Target: a density of 5.194 g/cm³ for GaAs (zinc blende), with a tolerance of 0.010 g/cm³. We vary the biaxial strain in the (110) plane and calculate each case with PBE+D3 in SIESTA. The available runs are at -2, -1, 0, +1 and +2 % only.

The first run, at 0 %, gives 5.044 g/cm³.

So far the result is too low. The physics helps here: stretching a crystal usually lowers its density. Following that, we run -2 % and obtain 5.192 g/cm³. This is close enough to 5.194 g/cm³, within the tolerance. The search ends after two runs.